### The biaxial strain in the (0001) plane at which KLiNb2O6 (R3m) reaches a target in-plane stress

We look for the biaxial strain in the (0001) plane at which the in-plane stress of KLiNb2O6 (R3m) reaches 2.223 GPa within 0.200 GPa, and answer this with r2SCAN calculations in the unnamed code. The available settings are -1.6, -0.8, +0.8 and +1.6 %, and no others.

At -1.6 %, the first run yields -2.394 GPa. The current result is too low. It is known that more stretching needs more tensile stress. The search accordingly steps to -0.8 %, where the value becomes -1.190 GPa. A straight line through the two latest results crosses the target near +1.47 %. We therefore calculate at +1.6 %, the nearest setting, and get 2.111 GPa. The value falls within the tolerance, and the search concludes here.